# Search over biaxial strain in the (0001) plane for a wanted minimum direct gap of Bi3SbTe6 (R3m)

Calculations with PBE+D3 in CP2K determine the biaxial strain in the (0001) plane that brings the minimum direct gap of Bi3SbTe6 (R3m) to 0.32 eV within 0.01 eV. Only the settings -2.4, -1.6, -0.8 and 0 % are available for runs.

The first run, at 0 %, gives 0.15 eV. With the value from the extreme setting too low, the search moves inward to -0.8 %, which gives 0.20 eV. The last two runs, joined by a straight line, put the target near -2.72 %. At -2.4 %, the closest setting available: 0.32 eV. With 0.32 eV at -2.4 %, the target of 0.32 eV is met after three runs.